Tuning the minimum direct gap of Ba2ZrPbO6 (P4/mmm) by strain along [001] under uniaxial stress

The question addressed is which strain along [001] under uniaxial stress brings the minimum direct gap of Ba2ZrPbO6 (P4/mmm) to 0.80 eV, within 0.04 eV. Answers are obtained from PBE calculations carried out in GPAW. The geometries were taken from an earlier relaxation with PBEsol. Calculations are available only at the following settings: -3, -1.5, 0, +1.5 and +3 %.

Starting at 0 %, one obtains 1.00 eV.

The value is too high. Since one run alone does not indicate the direction, a further calculation is performed at −3 %. It yields 1.38 eV.

A linear estimate from the last two runs places the target near +1.6 %. The closest setting available is +1.5 %, which yields 0.82 eV.

With this result inside the tolerance, the search is complete after three runs.